To find, among 13 crystals of space group P4/mmm that contain silicon, the one with a density of 7.1 g/cm³, within 0.2 g/cm³, I calculated the candidates one by one using PBE in VASP 6.6.1.

The table below lists the mean atomic mass of each candidate, which was already known.

```
candidate  mean atomic mass (u)
IrRuSi3                    75.5
BeSi                       18.5
SiB4N                      14.2
SiC4                       15.2
Hf2Si3                     88.2
Si5Br2                     42.9
CoRu3Si4                   59.3
Si3As                      39.8
Si2GeC3                    27.5
Zr2Si3                     53.3
Ti2Si3                     36.0
Lu4SiF                    124.5
Si3Te                      53.0
```

In earlier results for crystals of space group P4/mmm that contain silicon, the ones with a higher mean atomic mass mostly have a higher density too, so I picked candidates with that in mind.

My first choice was SiB4N, and its density turned out to be 1.7 g/cm³.

To bring the value up, the next candidate needed a higher mean atomic mass, so I took Hf2Si3 (88.2 u), which gave 7.2 g/cm³.

That makes this crystal the one being looked for, and the search stops here.